Mean nearest-neighbour distance of HfGa5Co (P4/mmm) as a function of biaxial strain in the (001) plane

The aim was to find the biaxial strain in the (001) plane for which the mean nearest-neighbour distance of HfGa5Co (P4/mmm) equals 2.5640 Å within 0.0010 Å. All runs used MACE-MPA-0 in MACE. Calculations are available only at the following settings: -0.5, 0, +0.5 and +1 %.

The search started at -0.5 % with a result of 2.5564 Å.

It is known that stretching a crystal usually moves its atoms apart. As the value so far was too low, the search moved to 0 %, where the result was 2.5615 Å.

Continuing in the same direction, the calculation at +0.5 % gives 2.5667 Å.

The search ends without a setting that meets the tolerance. The target of 2.5640 Å falls between the results obtained at 0 % and +0.5 %, which are adjacent among the available settings. The nearest value, 2.5615 Å, belongs to 0 %. A straight line between the two results would reach the target at about +0.24 %.

The following table gathers the runs described above, arranged in the order in which they were made.

```
strain (%)  mean nearest-neighbour distance (Å)
-0.5                                     2.5564
0                                        2.5615
0.5                                      2.5667
```